Calculations with PBEsol, performed in GPAW 26.7.0, are used to determine the biaxial strain in the (001) plane at which Ga2In2SbAs3 (Pm) attains a volume per atom of 27.51 Å³, to within 0.06 Å³. The set of settings at which calculations were possible is limited to 0, +1, +2 and +3 %.

At 0 %, the initial run yields 26.80 Å³. The value obtained so far is too low. Since stretching a crystal usually gives it more volume, the next run uses +1 %, which gives 27.17 Å³. The last two results, joined by a straight line, indicate a setting of about +1.9 %. The next run uses the closest available value, +2 %, and gives 27.55 Å³. The result is therefore within the tolerance, and the search concludes.

All of the calculations mentioned in the preceding paragraphs are summarised below in chronological order.

```
strain (%)  volume per atom (Å³)
0                          26.80
1                          27.17
2                          27.55
```